Candidate search for a specified maximum zone-centre phonon frequency without LO shift among crystals of space group Fd-3m

This search looked for a crystal among 13 crystals of space group Fd-3m whose maximum zone-centre phonon frequency without LO shift was 133.7 cm⁻¹ to within 30.0 cm⁻¹. Each candidate was calculated separately with PBEsol in Quantum ESPRESSO.

Values of mean atomic mass, available in advance for all candidates, are listed here.

```
candidate,mean atomic mass (u)
MgZn,44.8
LiIn,60.9
ZnCd,88.9
TiO2,26.6
Nb,92.9
LiAl,17.0
ZnAu,131.2
SnO2,50.2
CsAlS2,56.0
Ir,192.2
CsAlO2,48.0
CsAlSe2,79.5
HfS2,80.9
```

Candidates were picked using a trend seen in earlier results for crystals of space group Fd-3m, where those with a higher mean atomic mass mostly showed a lower maximum zone-centre phonon frequency without LO shift.

The first candidate was TiO2, with a maximum zone-centre phonon frequency without LO shift of 993.0 cm⁻¹.

The result was above the target, so the next candidate had a higher mean atomic mass. This was ZnAu (131.2 u), which gave 146.3 cm⁻¹.

This crystal was within the tolerance of the target, and the search ended after two runs.